### Finding the biaxial strain in the (001) plane at which TiNbGa2 (Pmmm) has the wanted Fermi velocity

At which biaxial strain in the (001) plane does TiNbGa2 (Pmmm) reach a Fermi velocity of 5.066 ×10⁵ m/s, within 0.020 ×10⁵ m/s? We settle this with LDA calculations done in VASP 6.6.1. We can run the calculation at -2.25, -1.5, -0.75 and 0 %, but not at settings between these values.

A first run at −0.75 % yields 4.796 ×10⁵ m/s. That is too low, and one run does not tell us which way to go, so we made a second run at 0 %. It gives 4.682 ×10⁵ m/s.

Drawing a straight line through the last two results puts the target at roughly −2.53 %. The next run was therefore at −2.25 %, the nearest available setting, and gives 5.063 ×10⁵ m/s. This lies close enough to the target value of 5.066 ×10⁵ m/s, so no further runs are needed.